Search among crystals that contain germanium for a given formation energy

Among 8 crystals that contain germanium, one with a formation energy of -2.181 eV/atom within 0.090 eV/atom is sought. PBEsol calculations in Quantum ESPRESSO, one candidate at a time. Each candidate's volume per atom is already known from earlier calculations:

```
candidate           volume per atom (Å³)
Si3GeO8 (P321)                     16.33
Zn2GeO4 (spinel)                   10.35
Ge6SnPb (P3m1)                     26.06
Ge3Sn (P-4m2)                      25.62
Cr3Ge (Cu3Au type)                 11.83
Mg3ZnGe2O8 (R-3m)                  10.17
GeSn3C2 (P3m1)                     19.49
SiGe (P3m1)                        21.31
```

For crystals that contain germanium, earlier results link a larger volume per atom mostly to a higher formation energy. The choice of candidates follows this.

For SiGe, the first candidate, formation energy is 0.019 eV/atom. The result is too high, which points to a smaller volume per atom. The next candidate is therefore Zn2GeO4, with a volume per atom of 10.35 Å³, and it gives -1.570 eV/atom. Above the target, so a smaller volume per atom is tried next. Mg3ZnGe2O8, at 10.17 Å³, gives -2.208 eV/atom. This crystal is the one looked for, and the search ends here.